Among 9 crystals of three elements, one with an effective electron mass of 0.57 mₑ within 0.03 mₑ is sought. Candidates are calculated one after the other with PBE+D3 using SIESTA 5.4.2.

For each candidate, the minimum direct gap has been determined in previous calculations, as summarised in the table below.

| candidate | structure | minimum direct gap (eV) |
|---|---|---|
| MgSnO3 | Pnma | 1.7 |
| BaBrF | P4/nmm | 5.2 |
| BaIF | P4/nmm | 4.2 |
| BaClF | P4/nmm | 5.9 |
| Ga3In2P5 | C2 | 1.2 |
| KLaO2 | R-3m | 3.8 |
| LiNO3 | R3m | 2.2 |
| Li4AsH | I4_1/a | 1.3 |
| Zn3Cd5Te8 | Cm | 0.9 |

Among crystals of three elements, a larger minimum direct gap has generally been found to accompany a larger effective electron mass in earlier results. The selection of candidates is guided accordingly.

For BaClF, the first crystal considered, the effective electron mass comes out as 0.63 mₑ. The result is above the target, which points to a crystal with a smaller minimum direct gap. For BaBrF, with a minimum direct gap of 5.2 eV, the value obtained is 0.58 mₑ. With a value of 0.58 mₑ, BaBrF lies within the tolerance of the target, and two runs suffice.